### The pressure required for a set density in BaHf2PbO6 (P4/mmm)

We seek the pressure at which BaHf2PbO6 (P4/mmm) has a density of 9.573 g/cm³, to within 0.020 g/cm³. The density is calculated with MACE-MPA-0+D3(BJ) using MACE 0.3.16. Consider only 0, 2.5, 5 and 7.5 GPa, since runs at any other setting are not possible here.

The run at 0 GPa returns 9.194 g/cm³. The current result is too low. It is known that pressure raises the density. The search therefore moves to 5 GPa, which gives 9.447 g/cm³. Drawing a straight line through the last two results puts the target near 7.5 GPa. The closest setting available is 7.5 GPa. It gives 9.566 g/cm³. Since this agrees with the target 9.573 g/cm³ within the tolerance, the search stops here.